Finding the strain along [100] under uniaxial stress at which SiGe (Ama2) reaches a target mean nearest-neighbour distance

The question here is at which strain along [100] under uniaxial stress the mean nearest-neighbour distance of SiGe (Ama2) reaches 2.383 Å, within 0.001 Å. Calculations with r2SCAN in VASP 6.6.1 are used to answer it. Only the settings -1.6, -0.8, 0, +0.8 and +1.6 % were available for the runs.

At 0 %, the first run yields 2.378 Å.

It is known that stretching a crystal usually moves its atoms apart. With the present value too low, the next run therefore uses +1.6 %, which yields 2.383 Å. Here the tolerance is met, and the search stops after two runs in total.